The aim is to find the strain along [010] under uniaxial stress at which the mean nearest-neighbour distance of Nb2MoO8 (Cmm2) reaches 1.835 Å, within 0.001 Å. This is determined by calculations with PET-MAD-S 1.6 in UPET 0.3.1. The admissible settings for a run are limited to -3.6, -2.4, -1.2 and 0 %.

The initial run is made at -2.4 % and gives 1.829 Å. At this stage the result was too low. It is known that stretching a crystal usually moves its atoms apart. Accordingly, the search moved to -1.2 %, where the calculated value was 1.832 Å. The straight line through the two most recent points crosses the target at about 0.0 %. A run at 0 %, the nearest available setting, gives 1.834 Å. As this is within the tolerance of the target value, no further runs were made. The search required three runs.